The search covers 10 crystals of four elements. The goal is a minimum direct gap of 3.00 eV within 0.06 eV, calculated for each candidate in turn with PBE+U in GPAW 26.7.0. You start from structures that were already relaxed with PBEsol.

The table gives the mean atomic mass, already known, for every candidate.

```
candidate   structure  mean atomic mass (u)
BaFe2SnO6          R3                    46
Mg3ZnSi2O8     Pmc2_1                    23
CsNaNiF6        F-43m                    37
CsLiNiF6        F-43m                    35
Li2NbBiO6          R3                    41
KNa2IrF6        Fm-3m                    39
LaV2InO8        I-4m2                    40
InCuW2O8           P2                    56
Li2TaNbO6         R-3                    38
CsRbNiF6        F-43m                    43
```

Past results for crystals of four elements guide the search. In these crystals a higher mean atomic mass mostly means a smaller minimum direct gap.

InCuW2O8 comes first, with a minimum direct gap of 1.08 eV.

Since the value falls short of the target, Li2TaNbO6 comes next, with a lower mean atomic mass of 38 u. It gives 3.03 eV.

The value is close enough to 3.00 eV, so this crystal is the answer.